The question is which of 14 crystals of space group Pm has a maximum zone-centre phonon frequency without LO shift equal to 931.34 cm⁻¹ to within 20.00 cm⁻¹. Candidates are calculated one after another with PET-MAD-S 1.6, using UPET 0.3.1.

The mean atomic mass of each candidate is already known and is listed below.

```
candidate	mean atomic mass (u)
Ga3BiN4	59.3
PdPt7Si7Ge	108.8
Hg8Te3Se3S2	143.0
TaVS5	56.0
Nb3GeSnC3	63.3
GeSn2N4	52.3
Si7SnC8	25.7
Pt4SiSn3	145.6
Cd8Te3Se3S2	98.9
In3Ag3BiSb	124.9
Si3Ge4Pb	72.7
GaAl3N4	25.8
Zn8Te3Se3S2	75.4
Cd4TeSe2S	95.9
```

The choice is guided by earlier results for crystals of space group Pm: in these, the maximum zone-centre phonon frequency without LO shift is mostly lower where the mean atomic mass is higher.

Starting with Cd8Te3Se3S2, the calculation yields a maximum zone-centre phonon frequency without LO shift of 263.06 cm⁻¹.

The value is too low. GaAl3N4, with its lower mean atomic mass of 25.8 u, is calculated next and yields 741.78 cm⁻¹.

Below target. Selecting a lower mean atomic mass: Si7SnC8, mean atomic mass 25.7 u, result 922.88 cm⁻¹.

The value lies within the tolerance around the target of 931.34 cm⁻¹, so this crystal is the one sought.